Target: a density of 7.282 g/cm³ for LuGa2InO6 (P-3m1), give or take 0.010 g/cm³. The setting to find is the biaxial strain in the (0001) plane. Calculations are done with PET-OMat-S in UPET. The available settings are -3, -2, -1 and 0 %. There are no runs at any other setting.

We start at -3 %. That gives 7.439 g/cm³. The value so far is too high. Since stretching a crystal usually lowers its density, the next setting to try is -2 %, on the side that this points to. It gives 7.359 g/cm³. A straight line through the last two runs reaches the target at about -1.0 %. The nearest available setting is -1 %, which gives 7.286 g/cm³. This lies within the tolerance of the target, and the search is done.